This search looks among 11 crystals that contain gold for one with a maximum atomic spin moment of 3.2 μB, within 0.1 μB. Candidates are calculated one by one with PBE in FLEUR MaX-R8.1. These calculations start from structures relaxed with a different method, PBEsol.

The density of states near the Fermi level of every candidate is known from earlier calculations. We list them below.

| candidate | DOS within 0.2 eV of the Fermi level (states/eV per atom) |
|---|---|
| CoAu3 (Cu3Au type) | 1.1 |
| AuIr (WC type) | 1.5 |
| ZnNiAuRh (F-43m) | 1.0 |
| Mn3Zn2Au (Cmmm) | 0.8 |
| CoAu2Rh (C2/m) | 1.2 |
| FeAu (R-3m) | 0.9 |
| NiAu (R-3m) | 1.2 |
| Ni2AuPd (I-4m2) | 1.5 |
| LaMnAu2 (P4/mmm) | 0.6 |
| FeCoAuPd (Pmmm) | 0.8 |
| CoAu (R-3m) | 1.2 |

Among crystals that contain gold, a higher density of states near the Fermi level mostly goes with a smaller maximum atomic spin moment. This follows from earlier results and guides the search.

For CoAu2Rh, the first candidate, the calculated maximum atomic spin moment is 1.9 μB. This is too low, so the next candidate has a lower density of states near the Fermi level: FeAu, with 0.9 states/eV per atom. It gives 2.9 μB. Since the value is too low, we move to a lower density of states near the Fermi level. The candidate is Mn3Zn2Au (0.8 states/eV per atom), which gives 3.3 μB. The value fits the target within the tolerance. The search ends after three runs.